Among 14 crystals that contain oxygen, we look for a minimum direct gap of 4.6 eV, to within 0.1 eV, running PBEsol in VASP for one candidate after another. From earlier calculations, each candidate has a known formation energy:

```
candidate,structure,formation energy (eV/atom)
Ba2GeO4,Pnma,-2.55
Ca2ScSbO6,I4/m,-2.78
MgZrAl2O6,R32,-3.09
Mg2Sn3O8,C2/m,-2.03
BaZr2PbO6,Pm,-2.98
Zr2SiGeO8,Pmm2,-2.57
YTaO4,I4_1/a,-3.35
Ca2ZrTiO6,I4/m,-3.30
ScTi2AuO6,Pmm2,-2.50
MgIn2GeO6,R3,-1.94
NbAl2SbO8,Cm,-2.52
Ca2ZrSnO6,R3m,-2.77
TaV2PO10,P4,-2.30
SnSO,P2_13,-0.89
```

Guiding the choice is a trend from earlier results for crystals that contain oxygen: those with a higher formation energy mostly have a smaller minimum direct gap. A first calculation, for TaV2PO10, returns 1.5 eV. Below target, so the search moves to a lower formation energy: YTaO4 at -3.35 eV/atom gives 4.6 eV. The search ends here, after two runs: this crystal meets the target, 4.6 eV.